### Tuning the band gap of In2TeS (Ima2) by strain along [100] under uniaxial stress

To find the strain along [100] under uniaxial stress at which the band gap of In2TeS (Ima2) comes to 0.238 eV within 0.008 eV, we ran r2SCAN calculations in VASP. Runs were only possible at -1, 0, +1 and +2 %.

The first run, at 0 %, gave 0.182 eV. The value was below the target. Since the direction was not yet known, we tried -1 % next and got 0.148 eV. From a linear estimate through the last two runs, the target lay at about +1.6 %. We ran the nearest available setting, +2 %, and got 0.259 eV. Drawing a straight line through the last two results put the target near +1.4 %. The closest setting we could use was +1 %. It gave 0.220 eV. Neither +1 % nor +2 % gave a result within the tolerance, although 0.238 eV lay between their results and no setting exists between them. The nearer one was +1 %, at 0.220 eV. Interpolating linearly gave roughly +1.5 % for the target.